Finding the thickness of a film with (110) faces that sets the electron affinity of ZnSe (zinc blende)

We look for the thickness of a film with (110) faces at which ZnSe (zinc blende) has an electron affinity of 3.534 eV, within 0.008 eV. The runs use HSE06@PBE in GPAW 26.7.0. Before the calculations, the structures were relaxed with PBEsol. Calculations exist for 6, 8, 10 and 11.9 Å and for no other settings.

At 11.9 Å, the first run gives 3.602 eV. After a first run at the end of the range that came out too high, only one direction is left. 10 Å gives 3.531 eV. That is close enough to 3.534 eV. The search stops after two runs.